Finding a crystal with a given formation energy among crystals that contain tin

Which of 10 crystals that contain tin has a formation energy of -2.14 eV/atom, within 0.10 eV/atom? We calculated the formation energy one candidate at a time with PBEsol in Quantum ESPRESSO. Earlier calculations give the volume per atom of each candidate, listed below.

```
candidate  structure  volume per atom (Å³)
Sr3HfSnO7       I4mm                 14.36
SnPbTeSe         R3m                 29.68
CdSnO3           R-3                 12.98
BaZr2SnO6       Amm2                 14.55
HfZn2SnO6         R3                 11.42
Mg2GeSnS6         R3                 19.78
SrHf2SnO6     P4/mmm                 13.71
CuPdSn        I4/mmm                 16.34
CoCuAgSn       F-43m                 14.67
NiAg2Sn      Heusler                 16.23
```

For crystals that contain tin, earlier results show a higher formation energy mostly where the volume per atom is larger, so this trend guides the search.

For CoCuAgSn, the first candidate, the formation energy is 0.20 eV/atom. This is too high, so we turned to a crystal with a smaller volume per atom: HfZn2SnO6, whose volume per atom is 11.42 Å³, gives -2.16 eV/atom. At -2.16 eV/atom, HfZn2SnO6 meets the target, which completes the search.